# A crystal with the wanted volume per atom among crystals that contain barium

You want to know which of 13 crystals that contain barium comes to a volume per atom of 15.341 Å³, give or take 0.900 Å³. I work through them one at a time with HISS in the unnamed plane-wave code. For each candidate, the mean atomic mass is already known. The table gives it.

| candidate | mean atomic mass (u) |
|---|---|
| BaMgGa3 (I-4m2) | 74.16 |
| BaGe2 (CdI2 type) | 94.20 |
| Ba2GeO4 (I4/mmm) | 58.76 |
| BaO (P6_3/mmc) | 76.66 |
| BaSi2 (CdI2 type) | 64.50 |
| BaSe3 (P-42_1m) | 93.56 |
| Ba7CaPb16 (Pm) | 179.86 |
| BaSrHf2O6 (Imm2) | 67.79 |
| BaNiS3 (P6_3/mmc) | 58.44 |
| Ba3AlO5 (I4/mcm) | 57.66 |
| BaS3 (P-42_1m) | 58.38 |
| BaPb2 (Pnma) | 183.91 |
| Ba2SrRuO6 (R-3) | 55.93 |

I let earlier results for crystals that contain barium guide the choice. In those, the volume per atom is mostly larger where the mean atomic mass is higher. For BaO, the first candidate, the volume per atom comes out at 24.525 Å³. The value is too high. Next is Ba2SrRuO6, with a lower mean atomic mass of 55.93 u, and it gives 15.249 Å³. This lies within the tolerance, so the search ends with this crystal after two runs.